Which of 17 crystals that contain sodium has a minimum direct gap of 1.29 eV, within 0.20 eV? We calculate the minimum direct gap for one candidate at a time, with WC in GPAW. Before these calculations, the structures had been relaxed with a different method, PBEsol.

For guidance we use the mean atomic mass, which is known for all candidates:

```
candidate,structure,mean atomic mass (u)
NaNO2,Imm2,17.25
NaAgB2Se4,I422,58.55
Na3TaS4,P-43m,47.27
NaCdHBr2,Pmmm,59.24
NaBiTeSe,R3m,109.64
NaNbO3,Cmcm,32.78
NaTaO3,Cmcm,50.39
NaMgF3,Pnma,20.86
NaLiBi2O6,R3,54.39
NaLaZr2O6,Imm2,44.03
Cs2NaScF6,Fm-3m,44.78
NaLaZr2O6,Fm-3m,44.03
NaZnAs,P4/nmm,54.43
KNaTa2O6,Amm2,52.00
NaLiAl2O4,C2/m,18.49
NaCl,rock salt,29.22
NaSbTeSe,R3m,87.83
```

We can use a trend from earlier results: in crystals that contain sodium, a higher mean atomic mass usually comes with a smaller minimum direct gap.

The calculation for KNaTa2O6, the first candidate, gives 2.33 eV. Since the value is too high, the next candidate has a higher mean atomic mass: NaCdHBr2 with 59.24 u, giving 2.41 eV. The rule of thumb fails for NaCdHBr2: its result moved away from the target. The mean atomic mass is not the whole story, so we go on. To come down, we choose NaSbTeSe, whose mean atomic mass is higher, at 87.83 u. Its result is 1.23 eV. That is close enough to the target of 1.29 eV, so this crystal is the answer.